At which share of As replaced by P does the mean nearest-neighbour distance of Ca2Si2As3Br3 (Cm) reach 2.5473 Å, within 0.0040 Å? PBEsol calculations in VASP answer this. The answer is limited to the computed settings, which are 0, 33.3, 66.7 and 100 %.

First run: 100 %, giving 2.4764 Å.

A value below the target at the end of the range leaves only one direction open. The run with 66.7 % comes next and gives 2.4844 Å.

The change was in the right direction but too small. A run further on, at 33.3 %, gives 2.5232 Å.

Drawing a straight line through the last two runs puts the target near 13 %. The closest available setting is 0 %, which gives 2.5486 Å.

This satisfies the tolerance. No more settings are tried.